In this part I wanted to find out which of 10 crystals of space group C2 has a band gap of 4.340 eV, within 0.200 eV. I calculated the band gap for one candidate at a time with LAK in VASP. All structures were taken from an earlier relaxation with PBEsol. I started from the known mean atomic mass of the candidates, listed below.

| candidate | mean atomic mass (u) |
|---|---|
| W3Si5Ge | 85.0 |
| In4AgAuSn4 | 123.9 |
| K2Hg3Ge2S8 | 72.1 |
| Si2CO6 | 18.2 |
| Ti4GeSnO12 | 31.9 |
| Si2GePbO8 | 38.7 |
| Li2TaNbO6 | 38.4 |
| Si2SnO6 | 30.1 |
| Si2Se3S | 54.2 |
| MgZnHg2Se4 | 100.8 |

Since earlier results for crystals of space group C2 show that a higher mean atomic mass mostly means a smaller band gap, I used the mean atomic mass to decide where to look next. I started with K2Hg3Ge2S8, which gave 1.995 eV. The value was too low. I therefore picked Li2TaNbO6, with a lower mean atomic mass of 38.4 u, and got 4.336 eV. So this is the crystal I was searching for, and I stopped at this point.